The goal is a minimum direct gap of 1.00 eV for Li2S3N2O3 (C2), with a tolerance of 0.01 eV, and the setting we vary is the strain along [100] under uniaxial stress. Each run is an LDA calculation in the unnamed plane-wave code. Runs exist for -1, 0, +1 and +2 %. Those are the only settings we can pick from.

The first run, at +2 %, gives 1.06 eV.

So the opening run was at the edge of the range, and it gave too high a value. There is no room to go further out, which means every remaining candidate is on one side. We take 0 % next and get 0.94 eV.

A linear estimate from the last two points puts the target near +1.0 %. So we go to +1 %, the closest available setting, and get 1.00 eV.

That is within the tolerance, so the search ends here, after three runs.